Our aim was to find a candidate among 10 crystals that contain oxygen with a minimum optical phonon frequency within 10.00 cm⁻¹ of 70.03 cm⁻¹. The calculations were done one crystal at a time in Quantum ESPRESSO with PBE+D3(BJ).

The table below lists the bulk modulus of each candidate, taken from earlier calculations.

```
candidate	structure	bulk modulus (GPa)
BiBrO	P4/nmm	38.9
AlIO	Pmmn	47.3
SnO2	CdI2 type	62.0
MgO	P6_3/mmc	131.1
Li2MgO2	P-3m1	117.7
MgH2O2	P-3m1	57.2
TlSbO2	P4mm	40.6
MgZnH4O4	C2/m	58.5
AlOF	Pmmn	68.0
AlClO	Pmmn	47.8
```

Among crystals that contain oxygen, earlier results show that a higher minimum optical phonon frequency is mostly found where the bulk modulus is higher. This guided our choice.

First we calculated MgO: 285.84 cm⁻¹. The value is above the target, so we picked AlOF, which has a lower bulk modulus (68.0 GPa). Its result is 215.73 cm⁻¹. Since this is too high, the next candidate should have a lower bulk modulus. We chose BiBrO (38.9 GPa) and got 63.91 cm⁻¹. This crystal fits the target of 70.03 cm⁻¹, and the search ends after three runs.